Setting the mean nearest-neighbour distance of ZrHfO4 (P-4m2) by variation of strain along [110] under uniaxial stress

Target for this series: a mean nearest-neighbour distance of 2.058 Å for ZrHfO4 (P-4m2), within 0.001 Å, by adjusting the strain along [110] under uniaxial stress. Calculations are done with LDA in Quantum ESPRESSO 7.5. The accessible settings are limited to -1.6, -0.8, 0, +0.8 and +1.6 %, and the answer is therefore confined to these values.

At 0 %, the result was 2.065 Å.

Since the value so far is too high and stretching a crystal usually moves its atoms apart, the search continued with -1.6 %. This run gave 2.058 Å. The result agrees with the target of 2.058 Å within the tolerance, so no further runs are needed. The search took two runs.